### NbCu3Se2S2 (Cmm2): matching a target strain normal to the plane by varying the biaxial strain in the (001) plane

We searched for the biaxial strain in the (001) plane that gave NbCu3Se2S2 (Cmm2) a strain normal to the plane of -0.18 %, within 0.03 %. The calculations used r2SCAN in GPAW. Runs were possible only at -1, -0.5, +0.5 and +1 %.

The first run was at -1 %. It gave 0.36 %.
We had a value that was too high. The physics was clear: a crystal that is stretched in a plane usually gets thinner across it. So -0.5 % came next. Its result was 0.18 %.
The linear estimate from the last two runs was about +0.50 %. The nearest setting we could use was +0.5 %. There the value was -0.17 %.
This lay within the tolerance of the target, so we stopped.